For TiSn3Se4S4 (P3m1), the strain along [0001] under uniaxial stress is varied until the volume per atom is 22.81 Å³ within 0.04 Å³. Each run is a PBE+D3(BJ) calculation in VASP 6.6.1. Calculations are available at -2, -1, 0, +1 and +2 % and at no other settings.

Run one is at 0 % and gives 23.17 Å³.
Current result too high, and stretching a crystal usually gives it more volume, so the search moves to -1 %. Result: 22.98 Å³.
A linear estimate from the last two runs points to about -1.9 %. The closest available setting, -2 %, gives 22.80 Å³.
This is within the tolerance, so the search ends.